For Pd (fcc), the share of Pd replaced by Ir giving a mean nearest-neighbour distance of 2.712 Å, within 0.001 Å, was sought. The runs used PBEsol in VASP. Runs were available for 0, 25, 50, 75 and 100 %, and only for these.

Starting at 25 %, the calculation returned 2.727 Å.

Since the result was too high and a single run gave no direction, a second run followed at 50 %. The result was 2.718 Å.

A straight line through the last two runs reached the target at about 67 %. The nearest available setting was 75 %, which gave 2.716 Å.

Since the last step had not gone far enough, the search continued to 100 %. The result was 2.710 Å.

For the target of 2.712 Å, the search stopped at the neighbouring settings 75 % and 100 %, whose results lay on opposite sides of it and outside the tolerance. Of these, 100 % came closer, with 2.710 Å. A straight-line estimate between the two gave about 92 %.